The task is to find, among 11 crystals that contain sulfur, one with a density of 4.99 g/cm³ to within 0.10 g/cm³. Candidates are calculated one by one with PBE in Quantum ESPRESSO. The following table gives the known mean atomic mass of every candidate.

```json
[
  {"candidate": "GaS (rock salt)", "mean atomic mass (u)": 50.89},
  {"candidate": "ZnHgTeS (R3m)", "mean atomic mass (u)": 106.41},
  {"candidate": "Ba3CaS4 (Pm-3m)", "mean atomic mass (u)": 72.54},
  {"candidate": "Cr4AlCuS8 (F-43m)", "mean atomic mass (u)": 39.64},
  {"candidate": "Ti2SeS (Imm2)", "mean atomic mass (u)": 51.69},
  {"candidate": "MnCd4S5 (P3m1)", "mean atomic mass (u)": 66.49},
  {"candidate": "InPS4 (I-4)", "mean atomic mass (u)": 45.67},
  {"candidate": "Cd2Hg2Te2SeS (Pmm2)", "mean atomic mass (u)": 124.03},
  {"candidate": "RbBiS2 (R-3m)", "mean atomic mass (u)": 89.64},
  {"candidate": "SiS2 (I-42d)", "mean atomic mass (u)": 30.74},
  {"candidate": "La4P3S (Pm-3m)", "mean atomic mass (u)": 85.08}
]
```

Within crystals that contain sulfur, earlier work shows that a higher density is mostly found together with a higher mean atomic mass, and candidates are chosen accordingly.

Starting with ZnHgTeS, one obtains 6.30 g/cm³.

The value lies above the target, so Ba3CaS4, whose mean atomic mass of 72.54 u is lower, is calculated next, giving 3.85 g/cm³.

Drawing a straight line through the two latest results gives a mean atomic mass of roughly 88.30 u. RbBiS2, with 89.64 u, is nearest among those remaining and returns 5.05 g/cm³.

With the target of 4.99 g/cm³ met within the tolerance, the search ends here, after three runs, with this crystal.